Calculations with PBEsol in the unnamed code, made for one candidate at a time, are to find which of 10 crystals that contain titanium has an elastic constant C33 of 612 GPa, within 20 GPa.

Earlier calculations give the volume per atom of each candidate, as listed below.

<table>
<tr><th>candidate</th><th>structure</th><th>volume per atom (Å³)</th></tr>
<tr><td>ZrHf2TiN4</td><td>I4/mmm</td><td>11.05</td></tr>
<tr><td>Ti3NbN4</td><td>P4/mmm</td><td>9.63</td></tr>
<tr><td>ZrTiGe</td><td>I4/mmm</td><td>17.81</td></tr>
<tr><td>SrCaTi2O6</td><td>P4/mmm</td><td>11.56</td></tr>
<tr><td>Sr2ZrTiO6</td><td>P4/mmm</td><td>12.92</td></tr>
<tr><td>Ti5Se4</td><td>I4/m</td><td>17.52</td></tr>
<tr><td>TiAl3</td><td>I4/mmm</td><td>15.56</td></tr>
<tr><td>Ti2Ru3W</td><td>P4/mmm</td><td>14.24</td></tr>
<tr><td>TiRuGe</td><td>P-62m</td><td>14.68</td></tr>
<tr><td>ZrTiNb2N4</td><td>I-4m2</td><td>10.56</td></tr>
</table>

The choice of candidates rests on earlier results for crystals that contain titanium: in these, a larger volume per atom usually comes with a lower elastic constant C33. The first candidate is Ti3NbN4, whose elastic constant C33 comes out as 684 GPa. The value exceeds the target, so the search moves to a larger volume per atom, taking ZrTiNb2N4 (10.56 Å³). Its result is 677 GPa. To bring the value down, a crystal with a larger volume per atom is needed. SrCaTi2O6, with 11.56 Å³, gives 358 GPa. The last two results, joined by a straight line, point to a volume per atom of about 10.76 Å³. The next candidate is ZrHf2TiN4, whose volume per atom of 11.05 Å³ comes closest, and it gives 611 GPa. This crystal meets the target, and the search ends after four runs.